## Searching over the pressure for a wanted lattice parameter a of GePb3 (P-4m2)

This search concerns GePb3 (P-4m2). We want its lattice parameter a to come to 4.5346 Å, within 0.0070 Å, by choosing the pressure. Each setting is calculated with PET-OMAD-S in UPET. The runs are limited to 0, 1, 2 and 3 GPa.

We start at 0 GPa. The result is 4.6427 Å. Our value is too high. It is known that pressure usually shortens the lattice parameters. This points to 2 GPa as the next setting. With 2 GPa, the value is 4.5582 Å.

The last two runs give a linear estimate of about 2.6 GPa. The nearest available setting is 3 GPa. There we get 4.5209 Å. Here the target of 4.5346 Å lies between two neighbouring settings, 2 GPa and 3 GPa. Neither of their results is within the tolerance. Of the two, 3 GPa comes closest, at 4.5209 Å. Interpolating linearly, the target would be met at about 2.6 GPa.